Worked example: the pressure at which LuAuSn (half-Heusler) reaches a given mean nearest-neighbour distance

For LuAuSn (half-Heusler) we seek the pressure that brings its mean nearest-neighbour distance to 2.875 Å, allowing a tolerance of 0.001 Å. The calculations are run with MACE-MPA-0 in MACE. Runs are available at 0, 1, 2 and 3 GPa only, so the answer must be sought among these settings.

A first calculation at 1 GPa yields 2.865 Å. It is known that pressure usually brings the atoms closer together. With the present result too low, that points us towards 0 GPa, and the calculation there gives 2.875 Å. That result is close enough to the target of 2.875 Å, and the search ends after two runs.